Which biaxial strain in the (10-10) plane brings the minimum optical phonon frequency of KLaO2 (R-3m) to 71 cm⁻¹? We accept results within 1 cm⁻¹. Each run is done with UPET 0.3.1 at the PET-OMat-S+D3(BJ) level. Runs can be done at 0, +1.2, +2.4 and +3.6 % and nowhere else. Any answer has to come from one of these settings.

Starting point: 0 %. This gives 91 cm⁻¹. Run one sat at the edge of the available settings. The value it gave was too high. So the search can only move one way from here. Next up is +2.4 %, which gives 77 cm⁻¹.

Drawing a straight line through the last two results gives about +3.4 %. The next run is at +3.6 %, the nearest option. The result is 71 cm⁻¹. This matches 71 cm⁻¹ within the tolerance. No further runs are needed.

All runs from this page are collected here. They appear in the order they were made.

| strain (%) | min. optical phonon at Γ (cm⁻¹) |
|---|---|
| 0 | 91 |
| 2.4 | 77 |
| 3.6 | 71 |